Adjusting the share of In replaced by Al to give GaIn3N4 (Pm) a chosen lattice parameter c

The aim is a lattice parameter c of 5.6586 Å for GaIn3N4 (Pm), within 0.0300 Å, by changing the share of In replaced by Al. Each setting was calculated with PBEsol, using VASP 6.6.1. Keep in mind that we can only run the calculations at 0, 33.3, 50, 83.3 and 100 %, so the answer has to be one of those settings.

The first run, at 100 %, gives 5.4174 Å. Starting at an extreme setting has a useful consequence here: the value was too low, so every remaining candidate lies on the same side. The next run used 50 % and returned 5.6787 Å. That is close enough to 5.6586 Å, so no further runs were needed. By interpolation between the runs, the setting for exactly 5.6586 Å is about 53.8 %.